This memo reports a search among 10 crystals that contain sulfur for one with a minimum direct gap of 4.194 eV, to within 0.040 eV. Candidates are calculated one after another with G0W0@LDA using ABINIT. Prior to the calculations, each structure was relaxed with PBE+D3(BJ). Listed below is the mean atomic mass of each candidate, known in advance.

```
candidate,structure,mean atomic mass (u)
HfSnSe3S,P3m1,94.36
GaInS2,R3m,62.17
ZrSnSeS3,P3m1,64.18
ZrSeS,P3m1,67.42
MoSeS,P-3m1,68.99
HfPtS4,P2/m,83.64
SiS2,I-42d,30.74
ZrSnS4,P-3m1,56.36
SnSeS,P3m1,76.58
Mo2TeS3,P3m1,69.28
```

For crystals that contain sulfur, earlier results link a higher mean atomic mass to a smaller minimum direct gap in most cases. The choice of candidates follows that trend.

ZrSnS4 was calculated first and gives 2.396 eV. The value is below target. A lower mean atomic mass should help, so SiS2 (mean atomic mass 30.74 u) was run next and gives 4.189 eV. This is the crystal the search was looking for, so it ends here.